At which strain along [010] under uniaxial stress does the mean nearest-neighbour distance of CoNiSiGe (Pmn2_1) reach 2.270 Å? A deviation of 0.001 Å is allowed. The runs use LDA in VASP. The settings at which a calculation may be performed are restricted to -1.2, 0, +1.2 and +2.4 %.

The first result is 2.263 Å. It comes from the run at 0 %. So far the result was too low. It is known that stretching a crystal usually moves its atoms apart. That pointed to +2.4 % as the next setting. The run gave 2.270 Å. The target is 2.270 Å, and this is within the tolerance. We stop here.